For Pb (fcc), the pressure is varied until the volume per atom reaches 29.25 Å³ within 0.10 Å³. Each run is a PBEsol calculation in VASP 6.6.1. No values are stored for settings other than 0, 1, 2 and 3 GPa.

Starting at 0 GPa gives a value of 30.05 Å³. The value so far is too high. Since pressure lowers the volume per atom, the next run uses 1 GPa, which gives 29.45 Å³. Still short of the target, though in the right direction. Going on to 2 GPa gives 28.92 Å³. The search ends without a match. Results for the neighbouring settings 1 GPa and 2 GPa enclose the target of 29.25 Å³, yet both fall outside the tolerance. Of the two, 1 GPa comes closest, at 29.45 Å³. Linear interpolation places the target at about 1.4 GPa.